Which of 10 crystals of space group P-3m1 has a maximum zone-centre phonon frequency without LO shift of 439.1 cm⁻¹, within 10.0 cm⁻¹? We calculate the maximum zone-centre phonon frequency without LO shift for one candidate at a time, using PET-OMAD-S in UPET 0.3.1. The table below lists the mean nearest-neighbour distance of each candidate. These values come from earlier calculations.

```
candidate	mean nearest-neighbour distance (Å)
Al2CuPt	2.54
ZnAl2	2.75
MgZn2N2	2.08
Ir3Si2	2.41
MgCu2N2	2.02
GaIn2Se3	2.84
Y3Mg2Al	3.17
Al2CdPt	2.56
SrCd2As2	2.80
ScAlInN3	2.17
```

Earlier results for crystals of space group P-3m1 show a trend. Those with a larger mean nearest-neighbour distance mostly have a lower maximum zone-centre phonon frequency without LO shift. I used this to choose the next candidate.

The search begins with MgCu2N2. Its maximum zone-centre phonon frequency without LO shift is 451.1 cm⁻¹.

Since the result is too high, we look for a larger mean nearest-neighbour distance. MgZn2N2 has 2.08 Å. Its result is 437.9 cm⁻¹.

This result is within the tolerance, so the search is over. This is the crystal we wanted.